For FeBO3 (R-3c), the density should come to 4.103 g/cm³, within 0.005 g/cm³. Calculations with SevenNet-0 in SevenNet determine the strain along [0001] under uniaxial stress needed. Calculations are available only at the following settings: -2, -1, 0, +1 and +2 %.

Starting at 0 %, the run gives 4.090 g/cm³.

The value so far is too low. Since stretching a crystal usually lowers its density, the next run moves to −2 %, which gives 4.138 g/cm³.

From the last two runs, a linear estimate gives about −0.5 %. The closest available setting, −1 %, yields 4.114 g/cm³.

The search ends without a match. Settings −1 % and 0 % are neighbours, and their results enclose the target of 4.103 g/cm³, yet both miss the tolerance. Closest is −1 % at 4.114 g/cm³. Linear interpolation places the target near −0.5 %.